Dependence of the uniaxial stress of Ge (diamond) on strain along [111] under uniaxial stress

This search addresses the strain along [111] under uniaxial stress at which Ge (diamond) attains a uniaxial stress of 2.40 GPa (tolerance 0.30 GPa), using VASP 6.6.1 at the r2SCAN+rVV10 level. Runs could be performed at -1.6, -0.8, +0.8 and +1.6 % only.

The search is started at -1.6 %, where -2.57 GPa is obtained.

The value obtained so far was too low. Since more stretching needs more tensile stress, the search was moved to +0.8 %, where 1.24 GPa was obtained.

A linear estimate from the last two runs places the target near +1.53 %, so the closest available setting, +1.6 %, is used next and yields 2.44 GPa.

This result is within the tolerance, so the search was concluded.